**Finding the pressure at which BaMnSbF (P4/nmm) reaches a target mean nearest-neighbour distance**

This section seeks the pressure that brings the mean nearest-neighbour distance of BaMnSbF (P4/nmm) to 2.6159 Å, within 0.0030 Å. The calculations are done with PBEsol in VASP. Within this work, runs are possible at 0, 1.5, 3 and 4.5 GPa and at no other settings.

At 0 GPa, the first run yields 2.6412 Å. It is known that pressure usually brings the atoms closer together. With the present value too high, the next run therefore uses 3 GPa, which yields 2.5973 Å. A straight line through the last two runs reaches the target at about 1.7 GPa. The nearest available setting is 1.5 GPa, and it gives 2.6177 Å. With this value inside the tolerance, the search is complete after three runs.